Finding a target elastic constant C33 among crystals that contain nickel

Which of 13 crystals that contain nickel has an elastic constant C33 of 174.0 GPa, within 7.0 GPa? This is answered by calculating the elastic constant C33 of one candidate at a time, with PET-OMat-S in UPET 0.3.1.

For each candidate, the volume per atom is already known from previous calculations. These values are listed below.

| candidate | structure | volume per atom (Å³) |
|---|---|---|
| TiTaNb2Ni8 | R3m | 12.8 |
| NaYNi4Si2 | P-6m2 | 16.6 |
| Ti2TaAl11Ni2 | P4mm | 15.0 |
| Ni2Cu4Pt | R3m | 12.2 |
| Co3Ni3Ru2 | P-4m2 | 11.7 |
| FeNi2Ir | P-3m1 | 12.3 |
| V2NiPdSi2 | R3m | 15.1 |
| Ni3Ag4Ir | R3m | 14.7 |
| ZrCo6NiGe5 | P-6m2 | 13.0 |
| ThAl8Ni4 | I4/mmm | 14.9 |
| Co2NiPt | P3m1 | 12.3 |
| Al3NiIrRu | P3m1 | 13.1 |
| Nb2Ni3Ag | R-3m | 14.2 |

Among crystals that contain nickel, earlier results suggest that the elastic constant C33 mostly falls as the volume per atom rises. The search uses this to choose the next candidate. The search starts with Ni3Ag4Ir, whose elastic constant C33 turns out to be 218.1 GPa. To bring the result down, the search picks a crystal with a larger volume per atom: V2NiPdSi2 (15.1 Å³). It gives 190.4 GPa. That is above the target. The next candidate therefore has a larger volume per atom: NaYNi4Si2, at 16.6 Å³, which gives 70.1 GPa. The closest result in this search was 190.4 GPa, for V2NiPdSi2. According to the results and the rule used to choose candidates, the wanted crystal would need a volume per atom between 15.1 Å³ and 16.6 Å³. Among the candidates not yet tried, none lies in that range, so the search closes without a match.